## Finding the strain along [0001] under uniaxial stress that gives MgTe (wurtzite) the band gap we want

We want the strain along [0001] under uniaxial stress at which the band gap of MgTe (wurtzite) reaches 2.33 eV, within 0.01 eV, and we find it with PBE calculations in FLEUR MaX-R8.1. We can only run calculations at 0, +0.8, +1.6 and +2.4 %, so those are the settings we have to work with.

The first run, at 0 %, gives 2.37 eV. Starting at an end of the range, we get a value that is too high. That leaves one direction to search in. +0.8 % comes next and gives 2.33 eV. We are within the tolerance now, so we can stop. In total it takes two runs.